At which pressure does Zr2HfSiC4 (P3m1) reach a lattice parameter a of 3.435 Å, within 0.003 Å? Runs with HSE06 in VASP 6.6.1 answer this. Only 0, 2.5, 5 and 10 GPa are open for calculation.

At 0 GPa the result is 3.453 Å.

Current result: too high. Because pressure usually shortens the lattice parameters, 2.5 GPa is the setting to try next. The run gives 3.434 Å. This result is close enough to 3.435 Å, and the search ends.